This search asks which of 11 crystals that contain indium reaches a band gap of 0.40 eV, with a tolerance of 0.07 eV. The calculations use SCAN in VASP and treat the candidates one by one. The structures used here were not relaxed with the same method but had been relaxed beforehand with PBEsol.

For each candidate the mean atomic mass is known in advance, as the following table shows.

```
candidate	mean atomic mass (u)
Sc2GaInSe6 (P-6m2)	75
AlInSe3 (R-3)	76
Al3GaIn3As7 (R3m)	73
Zn2Al3InO8 (Cm)	32
Al3InSb4 (Pm-3m)	85
InGaZnO4 (R3m)	45
Ga5In2Sb5P2 (Cm)	89
GaIn3N4 (R-3m)	59
AlIn2AsN2 (Imm2)	60
InB2AsN2 (Cm)	40
In2AsP (P3m1)	84
```

Earlier results for crystals that contain indium show that those with a higher mean atomic mass mostly have a smaller band gap, and we can use this to guide our choice. A first calculation for Ga5In2Sb5P2 gives 0.00 eV. Since the result is too low, the next candidate should have a lower mean atomic mass. AlInSe3, at 76 u, gives 0.67 eV. From a linear estimate based on the last two results, the target lies at a mean atomic mass of about 81 u. Among those left, In2AsP is nearest (84 u) and gives 0.43 eV. This crystal therefore meets the target of 0.40 eV within the tolerance, and the search stops after three runs.